The target is a density of 7.81 g/cm³ for ZrMoN2 (P-6m2), with a tolerance of 0.01 g/cm³. The setting varied is the biaxial strain in the (0001) plane. Each run uses MACE-MPA-0 in MACE. Calculations are available only at 0, +0.5, +1 and +1.5 %.

The starting point is 0 %. There the value is 7.95 g/cm³. A result that is too high calls for a change of setting. The change is chosen because stretching a crystal usually lowers its density. +0.5 % is taken next. It yields 7.90 g/cm³. A linear estimate gives about +1.40 %. The run is made at +1.5 %, as close as the settings allow. The result is 7.81 g/cm³. This is within the tolerance. The search ends here.